### Selection by band gap from crystals that contain phosphorus

Target: band gap of 6.108 eV (tolerance 0.100 eV). Candidates: 9 crystals that contain phosphorus. Method: r2SCAN+rVV10, VASP, one candidate per run. The calculations use structures previously relaxed with PBE.

Known values of mean atomic mass for all candidates:

| candidate | mean atomic mass (u) |
|---|---|
| Ga3SbP2 (P3m1) | 65.48 |
| Mn2Cd2AsPI2 (P3m1) | 86.80 |
| InCd2P (Cmcm) | 92.65 |
| TaW2MoP4 (P-6m2) | 96.06 |
| KSbP2O8 (R-3) | 29.23 |
| Al6Sb3As2P (Cm) | 59.00 |
| AlPO4 (P3_221) | 20.33 |
| Al3InP4 (Amm2) | 39.96 |
| GaAlP2 (R3m) | 39.66 |

For crystals that contain phosphorus, earlier results indicate that the band gap is mostly smaller where the mean atomic mass is higher. Candidates are selected accordingly. Candidate 1: TaW2MoP4, result 0.000 eV. Too low. Next candidate with a lower mean atomic mass: AlPO4 (20.33 u), result 6.127 eV. This crystal is the one that was looked for.